## Searching films with (110) faces for a wanted surface energy

We look for a surface energy of 0.970 J/m², to within 0.060 J/m², among 10 films with (110) faces, calculating the candidates one by one with r2SCAN in VASP.

Earlier calculations provide the mean nearest-neighbour distance of every candidate. We collect them in the following table.

| candidate | crystal structure | film | mean nearest-neighbour distance (Å) |
|---|---|---|---|
| TiAu4(110) | I4/m | 4.6 Å | 2.7241 |
| KCl(110) | rock salt | 8.8 Å | 3.0623 |
| TaRhO4(110) | I4_1md | 7.1 Å | 1.9215 |
| Al2NiRh(110) | P4/mmm | 8.3 Å | 2.4669 |
| TaC(110) | zinc blende | 13.6 Å | 2.0537 |
| RbBr(110) | rock salt | 9.9 Å | 3.3733 |
| NaI(110) | rock salt | 11.3 Å | 3.1388 |
| GaFe(110) | CsCl type | 10.2 Å | 2.5396 |
| ZnSiP2(110) | I-42d | 3.8 Å | 2.1896 |
| GaCuS2(110) | I-42d | 9.4 Å | 2.2441 |

Among films with (110) faces, a larger mean nearest-neighbour distance has mostly gone together with a lower surface energy in earlier results. This helps us decide which candidate to try. Our first choice is Al2NiRh(110). Its surface energy is 1.798 J/m². The value is too high. NaI(110) has a larger mean nearest-neighbour distance, namely 3.1388 Å, so it comes next, giving 0.246 J/m². A linear estimate from the last two results places the target near a mean nearest-neighbour distance of 2.8254 Å. The closest remaining candidate is TiAu4(110), at 2.7241 Å, which gives 1.162 J/m². To bring the result down, we choose KCl(110), whose mean nearest-neighbour distance is larger at 3.0623 Å. The calculation gives 0.298 J/m². After four runs, the search stops without finding the crystal. The rule behind the search places its mean nearest-neighbour distance between 2.7241 Å and 3.0623 Å, and no candidate left untried has a value there. The nearest we came was TiAu4(110), with 1.162 J/m².